Goal: find the pressure at which the volume per atom of Ba2HfTiO6 (P4/mmm) reaches 13.79 Å³, within 0.04 Å³. Calculations with PBE in VASP 6.6.1 answer this. The settings open to us are limited to 0, 2.5, 5 and 10 GPa.

First run at 0 GPa gives 14.01 Å³.

Pressure lowers the volume per atom. With the current value too high, that points to 2.5 GPa, which gives 13.80 Å³. This is within the tolerance, so the search ends.